We searched for the share of Pt replaced by Ni at which AuPdPt2 (Pmm2) had a density of 16.501 g/cm³, allowing a deviation of 0.300 g/cm³. All runs used MACE-MPA-0 in MACE. We restricted ourselves to 0, 25, 50, 75 and 100 %, because no calculations could be carried out at any other setting.

We began with a run at 75 %, which gave 13.858 g/cm³. The result was too low. With only one point we could not know which way to go, so a second run at 25 % followed. It gave 16.511 g/cm³. This was within the tolerance, so the search stopped here.